### Adjusting biaxial strain in the (0001) plane to reach a target density in Zn2SeS (P3m1)

For Zn2SeS (P3m1), the biaxial strain in the (0001) plane is sought at which the density equals 4.61 g/cm³ to within 0.01 g/cm³. The calculations employ PBE+U and were run in VASP. The available settings are limited to -0.5, 0, +0.5 and +1 %, and calculations at intermediate values are not possible.

The initial run was made at 0 % and produced 4.68 g/cm³. Because stretching a crystal usually lowers its density, a value that is too high indicates which side of the range to pursue. The run at +0.5 % was chosen on that basis and yields 4.64 g/cm³. A straight line through the last two runs reaches the target at about +0.87 %. The nearest available setting is +1 %, which gave 4.61 g/cm³. The tolerance is met, and the search is accordingly closed.